## Selecting from crystals of space group I-4 by minimum direct gap

We seek, among 9 crystals of space group I-4, one with a minimum direct gap of 1.0 eV (tolerance 0.2 eV). Candidates are calculated one by one with G0W0@PBE in VASP. Structural relaxation had been carried out beforehand with PBEsol.

The table gives the known mean atomic mass of each candidate.

```
candidate  mean atomic mass (u)
BPO4                       17.6
Al5AsP4                    33.4
In5AsP4                    77.3
Mg2SiGeN4                  25.7
Ga4InAs5                   76.8
Ga5AsP4                    54.7
ScAl2InN4                  33.7
ScAl2GaN4                  28.1
Al2GaInN4                  36.8
```

Earlier results suggest that, for crystals of space group I-4, a higher mean atomic mass usually comes with a smaller minimum direct gap, so we choose accordingly.

1. The calculation for Al2GaInN4, taken first, gives 3.3 eV.
2. Since the value exceeds the target, we choose a higher mean atomic mass: Ga5AsP4 (54.7 u), which gives 2.4 eV.
3. The result is too high, so a crystal with a higher mean atomic mass comes next: Ga4InAs5, with a mean atomic mass of 76.8 u. It gives 1.0 eV.

The result agrees with the target of 1.0 eV within the tolerance, so this is the crystal sought.